Finding the biaxial strain in the (010) plane at which Mg2CdHgTe4 (Cm) reaches a chosen band gap

The task is to find the biaxial strain in the (010) plane at which Mg2CdHgTe4 (Cm) has a band gap of 1.43 eV, allowing a deviation of 0.01 eV. To do so, we perform calculations with HSE06@PBE in GPAW 26.7.0. Before these calculations were made, the structures were relaxed with PBE. It should be kept in mind that runs are possible at -1, 0, +1 and +2 % and at no other settings.

The first run, at 0 %, gives 1.61 eV.

So far the result is too high. To find out which direction lowers it, we try +2 % and obtain 1.43 eV.

The result meets the target of 1.43 eV within the tolerance, and no further runs are needed.